Selecting, from magnesium-doped crystals, a crystal of given change in volume per atom

Which of 13 magnesium-doped crystals has a change in volume per atom of -2.228 %, within a tolerance of 0.200 %? To answer this, the change in volume per atom of individual candidates is calculated in turn with r2SCAN+rVV10 in the unnamed code. The following table lists the distance to the site's neighbours of the candidates, taken from earlier calculations.

| candidate | crystal structure | defect | mean distance to neighbours (Å) |
|---|---|---|---|
| ScAlGaInO6 | R3 | Mg-doped, cell of 40 atoms | 2.1116 |
| Bi4Sb2Te8S | C2/m | Mg-doped, cell of 30 atoms | 2.9105 |
| NiSi2 | fluorite | Mg-doped, cell of 48 atoms | 2.5199 |
| CsLiMoO4 | F-43m | Mg-doped, cell of 28 atoms | 1.8991 |
| Ga2In6As7P | Pm | Mg-doped, cell of 32 atoms | 2.5745 |
| GaInTe2 | I4/mcm | Mg-doped, cell of 32 atoms | 2.7866 |
| Hf3N4 | I-43d | Mg-doped, cell of 56 atoms | 2.3615 |
| PbSe | rock salt | Mg-doped, cell of 32 atoms | 2.8768 |
| MnAl2FeRh4 | P4/mmm | Mg-doped, cell of 32 atoms | 2.6170 |
| Si5Sn | P3m1 | Mg-doped, cell of 24 atoms | 2.6166 |
| Cu2ZnSnSe4 | I-42m | Mg-doped, cell of 32 atoms | 2.5509 |
| ScGeSbTe4 | R3m | Mg-doped, cell of 28 atoms | 2.9968 |
| HfS2 | CdI2 type | Mg-doped, cell of 27 atoms | 2.5817 |

For magnesium-doped crystals, previous results suggest that the distance to the site's neighbours and the change in volume per atom tend to move in opposite directions: those with a larger distance to the site's neighbours mostly have a smaller change in volume per atom. This serves as a guide in the present search.

The search begins with Mg-doped GaInTe2, for which the calculation gives -1.512 %.

To lower the result, a candidate with a larger distance to the site's neighbours is selected, namely Mg-doped Bi4Sb2Te8S (2.9105 Å). It yields -2.198 %.

With this result, the crystal sought has been found, the target of -2.228 % having been met after two runs.